### Tuning the minimum direct gap of CdGa2Te4 (I-4) by biaxial strain in the plane normal to [001]

At which biaxial strain in the plane normal to [001] does the minimum direct gap of CdGa2Te4 (I-4) come to 1.05 eV, within 0.01 eV? We answer this with calculations using PBEsol in the unnamed code. Only the settings -3, -2.25, -1.5, -0.75 and 0 % were available for the calculations.

We start at 0 %, which gives 1.13 eV. Our first run used the outermost setting there is, and the value it gave is too high. That leaves just one side to explore, so we move on to -1.5 %, which yields 1.09 eV. Going by a straight line through the last two runs, the target lies at about -3.00 %. So the next run is at -3 %, the nearest possible setting, which gives 1.01 eV. Drawing a straight line through the last two results, we expect the target at about -2.25 %. The nearest setting we can use is -2.25 %. It gives 1.05 eV. The result is within the tolerance, so the search is complete after four runs in total.